Picking a candidate from crystals that contain aluminium by band gap

Which of these 11 crystals that contain aluminium has a band gap of 1.455 eV, to within 0.200 eV? We find out by calculating candidates one after another with HSE06 in VASP. Structural relaxation was done separately and earlier, with PBE.

For reference, the known values of mean atomic mass are:

<table>
<tr><th>candidate</th><th>structure</th><th>mean atomic mass (u)</th></tr>
<tr><td>LiAlS2</td><td>P3m1</td><td>24.51</td></tr>
<tr><td>CsAlO2</td><td>Fd-3m</td><td>47.97</td></tr>
<tr><td>AlInAs2</td><td>P3m1</td><td>72.91</td></tr>
<tr><td>GaAlSb2</td><td>Pmn2_1</td><td>85.06</td></tr>
<tr><td>TaAlO4</td><td>I-4m2</td><td>45.32</td></tr>
<tr><td>La2TaAlO7</td><td>Cmmm</td><td>54.34</td></tr>
<tr><td>AlInSbAs</td><td>R3m</td><td>84.62</td></tr>
<tr><td>Al2Ga2AsP3</td><td>Amm2</td><td>45.16</td></tr>
<tr><td>AlGa2Sb2As</td><td>Cm</td><td>80.81</td></tr>
<tr><td>Al2GaBN4</td><td>P3m1</td><td>23.82</td></tr>
<tr><td>Al2CS</td><td>R3m</td><td>24.51</td></tr>
</table>

The choice is guided by earlier results for crystals that contain aluminium, where a higher mean atomic mass usually came with a smaller band gap. Starting with AlInSbAs, we get a band gap of 0.609 eV. The result is below target, so a lower mean atomic mass is called for. AlInAs2 has 72.91 u and comes out at 1.150 eV. We fell short, so the next pick has a lower mean atomic mass. That is La2TaAlO7, with 54.34 u, giving 1.923 eV. No hit this time. With a target of 1.455 eV and the rule we searched by, the mean atomic mass we need lies between 54.34 u and 72.91 u, and none of the untried candidates falls inside it. This is after three runs. The closest value on record is AlInAs2's, 1.150 eV.